**Choice of the thickness of a film with (001) faces for a prescribed density of states near the Fermi level of HfMoSi (Pnma)**

At which thickness of a film with (001) faces does HfMoSi (Pnma) attain a density of states near the Fermi level of 0.87 states/eV per atom (tolerance 0.02 states/eV per atom)? This is addressed with PBEsol calculations performed in VASP 6.6.1. Calculations are available only at the following settings: 4.1, 8.1, 12.2 and 16.3 Å.

The search starts at 12.2 Å, giving 0.53 states/eV per atom.

Too low. To determine the trend, a second run is made at 4.1 Å, yielding 0.88 states/eV per atom.

With this result inside the tolerance, the search concludes after two runs.